## A target maximum gap near the Fermi level among point defects in crystals that contain aluminium

Which of 11 point defects in crystals that contain aluminium has a maximum gap near the Fermi level of 0.56 eV, within 0.08 eV? We calculate the maximum gap near the Fermi level for one candidate at a time with r2SCAN in VASP 6.6.1.

Earlier calculations provide the distance to the site's neighbours of every candidate. We collect them in the following table.

```
candidate   crystal structure                      defect  mean distance to neighbours (Å)
AlAgO2               P6_3/mmc   P-doped, cell of 32 atoms                            2.487
LaYAl2O6                  R32  Zr-doped, cell of 40 atoms                            2.208
LaY2AlO6                   R3                     16.7% N                            2.258
AlInP2                     Cm                    11.1% Zn                            2.407
Al2InN3                  P3m1                    6.25% Pb                            2.203
AlIn4As3P2                R3m                    8.33% Cd                            2.578
AlAgS2                  I-42d  Ga-doped, cell of 32 atoms                            2.284
Ga3AlN4                 P-43m  Mg-doped, cell of 32 atoms                            2.038
Al4GaSb5                 Imm2  Ge-doped, cell of 30 atoms                            2.477
AlGaIn2Sb4              P-4m2  Mg-doped, cell of 32 atoms                            2.778
AlGa2P3                  Imm2                     6.67% S                            2.446
```

Within point defects in crystals that contain aluminium, earlier results show the distances to the site's neighbours and maximum gaps near the Fermi level mostly moving in opposite directions, with a larger distance to the site's neighbours usually meaning a smaller maximum gap near the Fermi level. This is what guides our choice.

We start with Ge-doped Al4GaSb5, which gives 1.28 eV.

To bring the result down, we choose AlIn4As3P2 with 8.33% Cd, whose distance to the site's neighbours is larger at 2.578 Å. The calculation gives 0.67 eV.

That is too high, so next comes a crystal with a larger distance to the site's neighbours: Mg-doped AlGaIn2Sb4, whose distance to the site's neighbours is 2.778 Å. It gives 0.51 eV.

This is the crystal we were looking for, and the search ends here.